Which of 9 crystals that contain antimony has a longitudinal speed of sound of 5.103 km/s within 0.060 km/s? The longitudinal speed of sound is calculated with SevenNet-l3i5 in SevenNet, one candidate at a time.

Previously calculated volumes per atom of the candidates are given in the table below.

| candidate | structure | volume per atom (Å³) |
|---|---|---|
| Y3Sb2As | Immm | 28.3 |
| CoNiSbAs | P3m1 | 15.9 |
| GdSb | rock salt | 30.8 |
| Mg2Bi3SbO12 | Cmm2 | 13.0 |
| Pb2SbAs3O12 | P312 | 13.8 |
| YCd4SbO4 | P4/mmm | 18.7 |
| Al4GaSb3P2 | R3m | 25.9 |
| Mg2BiSb3O12 | Cmm2 | 12.1 |
| Ta6SnSb | Pm-3 | 18.8 |

Since earlier results for crystals that contain antimony show that a larger volume per atom mostly goes with a lower longitudinal speed of sound, the choice follows this trend.

For the first candidate, Al4GaSb3P2, the longitudinal speed of sound is 4.782 km/s.

A smaller volume per atom should raise the result, so Ta6SnSb (18.8 Å³) is calculated next, giving 4.165 km/s.

The result for Ta6SnSb runs against the rule of thumb and lies further from the target, so more than the volume per atom matters. We continue. A smaller volume per atom should raise the result, so Mg2Bi3SbO12 (13.0 Å³) is calculated next, giving 5.317 km/s.

The straight line through the last two results reaches the target near a volume per atom of 14.1 Å³. The nearest candidate left is Pb2SbAs3O12 (13.8 Å³), with 5.099 km/s.

This result is within tolerance of the target, so this is the crystal sought.